We look for the biaxial strain in the (001) plane that brings the volume per atom of FeNiB2 (Amm2) to 7.90 Å³ (tolerance 0.01 Å³), calculating with PET-OMat-S in UPET. The choice is limited to -0.5, 0, +0.5 and +1 %. Settings in between can't be run.

At 0 %, the result is 7.95 Å³.

So far the result is too high. We know that stretching a crystal usually gives it more volume. That points to -0.5 %, which gives 7.90 Å³.

That is within the tolerance, so the search stops here.